**Finding the strain along [100] under uniaxial stress at which CoPtSiGe (Pmc2_1) reaches a target density**

For CoPtSiGe (Pmc2_1), the strain along [100] under uniaxial stress giving a density of 10.371 g/cm³ within 0.006 g/cm³ is located with PBE calculations in GPAW. The accessible settings are limited to -4.5, -3, -1.5 and 0 %.

At 0 %, the first run yields 10.288 g/cm³. -1.5 % is chosen next because the value is too low and stretching a crystal usually lowers its density. It gives 10.329 g/cm³.

A linear estimate from the last two runs puts the target at about -3.0 %. The nearest setting available is -3 %, which gives 10.368 g/cm³. This is within tolerance of the target, and the search ends.